### Adjustment of the pressure to reach a chosen lattice parameter c for Al2CoRu (P4/mmm)

At what pressure does the lattice parameter c of Al2CoRu (P4/mmm) reach 5.7290 Å, to within 0.0040 Å? This is answered with a series of PBEsol calculations in VASP 6.6.1. The workflow supports runs at the following settings only: 0, 3, 6 and 9 GPa.

We start at 0 GPa, which gives 5.8021 Å. At this point the result is too high. It is known that pressure usually shortens the lattice parameters, so the search moves to 6 GPa, obtaining 5.7515 Å. Drawing a straight line through the two most recent points suggests about 8.7 GPa. The closest setting that can be used is 9 GPa, yielding 5.7292 Å. The result is close enough to 5.7290 Å, and the search stops here after three runs.